This section reports on a search among 9 crystals of space group P-3m1 for one with a maximum zone-centre phonon frequency without LO shift of 239.60 cm⁻¹, with a tolerance of 20.00 cm⁻¹. Each candidate is calculated in turn with PBE+D3(BJ) in SIESTA 5.4.2. The table below records the volume per atom of the candidates, taken from earlier calculations.

| candidate | volume per atom (Å³) |
|---|---|
| CaMg2Bi2 | 29.5 |
| CuAg2Br3 | 22.0 |
| Na2CuBr3 | 23.1 |
| Li2CuBr3 | 19.5 |
| ZnAl2SnO6 | 11.2 |
| AlInCu2O4 | 12.0 |
| Li3LaBi2 | 23.4 |
| Ga2TeSe | 27.8 |
| La2O3 | 16.4 |

Within crystals of space group P-3m1, earlier results suggest that the maximum zone-centre phonon frequency without LO shift is mostly lower where the volume per atom is larger. The candidates are chosen with this in mind.

The search started from ZnAl2SnO6, for which the calculated maximum zone-centre phonon frequency without LO shift is 841.24 cm⁻¹.

As the value is too high, the search moved to a larger volume per atom, taking Ga2TeSe (27.8 Å³). The outcome was 293.45 cm⁻¹.

A linear estimate from the last two results suggests a volume per atom of roughly 29.4 Å³. The closest remaining candidate is CaMg2Bi2, with 29.5 Å³, whose calculation yielded 242.05 cm⁻¹.

This crystal meets the requirement, and the search is accordingly closed.